Determination of the pressure at which ZrO2 (P2_1/c) attains a specified lattice parameter c

This entry documents a search for the pressure at which ZrO2 (P2_1/c) attains a lattice parameter c of 5.0043 Å (tolerance 0.0200 Å), using PET-MAD-S 1.6+D3(BJ) in UPET. Calculations are available only at the following settings: 0, 4, 8, 12 and 16 GPa.

Starting at 0 GPa, the value obtained is 5.2922 Å. As pressure usually shortens the lattice parameters, and the value obtained so far was too high, the search continued with 8 GPa. The result was 5.1000 Å.

A linear estimate from the last two results places the target near 12.0 GPa. The closest setting, 12 GPa, gives 5.0172 Å. This value lies within the tolerance of the target, and the search stops after three runs.